Share of Te replaced by Se required for a given lattice parameter b of Ti2Te2C (I4/mmm)

For Ti2Te2C (I4/mmm), the share of Te replaced by Se is varied until the lattice parameter b equals 5.8276 Å within 0.0040 Å. Each run uses rev-vdW-DF2 in VASP. Runs are possible only at the following settings: 0, 25, 50, 75 and 100 %.

Starting point: 75 %, with a result of 5.8187 Å. The result falls short of the target, and one run gives no direction. The second run, at 50 %, yields 5.8403 Å. The search stops here without success. 5.8276 Å falls between the results for 50 % and 75 %, which are adjacent settings, and neither comes within the tolerance. The nearest value, 5.8187 Å, belongs to 75 %. Interpolating linearly gives about 65 % for the target.